The task is to find which of 11 crystals of space group Fmm2 has a transverse speed of sound of 1.76 km/s, give or take 0.10 km/s. Each candidate is calculated in turn with PBEsol, using the unnamed plane-wave code. The starting point is the volume per atom of each candidate, which earlier calculations have already supplied:

| candidate | volume per atom (Å³) |
|---|---|
| CdCu2SnSe2S2 | 22.3 |
| TiTa3Si2 | 15.6 |
| ZrTa3Si2 | 16.5 |
| Al3BAs2P2 | 19.0 |
| ThLa3Zn2 | 26.5 |
| ZnAg2GeSe2S2 | 22.5 |
| ZrTa2NbSi2 | 16.5 |
| BaCuGe3 | 20.5 |
| SiGe4Sn3C8 | 13.1 |
| HfTa3Si2 | 16.3 |
| Th3LaZn2 | 25.9 |

Previous results for crystals of space group Fmm2 point to a pattern. Those with a larger volume per atom tend to have a lower transverse speed of sound, and this pattern steers the search.

1. The first candidate is BaCuGe3, whose transverse speed of sound comes out at 2.53 km/s.
2. To bring the value down toward the target, we take CdCu2SnSe2S2, with a larger volume per atom of 22.3 Å³. Its result is 2.07 km/s.
3. Joining the last two results with a straight line points to a volume per atom near 23.5 Å³. The closest remaining candidate is ZnAg2GeSe2S2, at 22.5 Å³, which yields 1.91 km/s.
4. Too high, so we move to a larger volume per atom. The choice is Th3LaZn2, whose volume per atom is 25.9 Å³, and its result is 1.64 km/s.

So the search ends without finding the crystal it was looking for. Taken together, the earlier results and the search rule narrow the volume per atom down to between 22.5 Å³ and 25.9 Å³, a window that none of the remaining candidates enters. The nearest approach to the target of 1.76 km/s was made by Th3LaZn2, with 1.64 km/s.